## Determination of the biaxial strain in the (001) plane that gave AlB3As4 (P-43m) the wanted density

At which biaxial strain in the (001) plane does the density of AlB3As4 (P-43m) come to 4.782 g/cm³, within 0.020 g/cm³? RPBE+D3 calculations in VASP 6.6.1 were used to find out. Runs were restricted to -4.5, -3, -1.5 and 0 %.

At 0 %, the initial run yielded 4.594 g/cm³. The last result was too low. The next setting, -3 %, was chosen on the side indicated by the fact that stretching a crystal usually lowers its density. It gave 4.790 g/cm³. The tolerance was met, and the search ended here.